A screen of crystals of space group Pm-3m by bulk modulus

This brief searches 11 crystals of space group Pm-3m for one whose bulk modulus is 204.2 GPa, to within 6.0 GPa. Each candidate is calculated in turn with SevenNet-0, using SevenNet. The volume per atom of each candidate is known from earlier calculations and is listed below.

| candidate | volume per atom (Å³) |
|---|---|
| ZnCo3C | 10.5 |
| Pd3RuSi8 | 16.0 |
| Cr3GaN | 11.2 |
| SrPb3O4 | 18.1 |
| Sn4AsP3 | 22.4 |
| Fe13Si3 | 11.2 |
| YGa3N4 | 11.4 |
| Ca3InO | 23.1 |
| Ge4Te3Se | 26.2 |
| TiGa3N4 | 9.8 |
| Nb4N | 16.3 |

Within crystals of space group Pm-3m, those with a larger volume per atom have mostly shown a lower bulk modulus in earlier results, and this guides the search.

1. For Ca3InO, the first candidate, the calculated bulk modulus is 51.5 GPa.
2. This is too low, so a crystal with a smaller volume per atom is tried next: ZnCo3C, whose volume per atom is 10.5 Å³. It gives 205.5 GPa.

This crystal is the one that was looked for, and the search ends here.